**Finding the share of O replaced by F that gives VO2 (rutile) its wanted lattice parameter c**

The task: find the share of O replaced by F that gives VO2 (rutile) a lattice parameter c of 2.925 Å, within 0.005 Å. We use r2SCAN in the unnamed plane-wave code. The available runs use 0, 6.25, 12.5 and 25 %, and nothing lies in between.

The first run, at 6.25 %, gives 2.863 Å. The value is too low, but one run cannot tell us the direction. So we try 25 % and obtain 2.927 Å. This meets the target of 2.925 Å within the tolerance, after two runs in total.